The task is to find the strain along [001] under uniaxial stress that gives Ga5InN6 (Cm) a minimum direct gap of 1.36 eV within 0.01 eV. Each run is an r2SCAN calculation in VASP. The set of possible settings is fixed: 0, +1, +2 and +3 %.

At +1 %, the first calculation gives 1.52 eV. The result lies above the target, so a second point is needed to find the direction. At +2 % the value is 1.44 eV. Linearly, the last two runs point to about +3.0 %. The nearest setting is +3 %, and the calculation there gives 1.35 eV. The value is acceptably close to 1.36 eV, so no further runs are needed.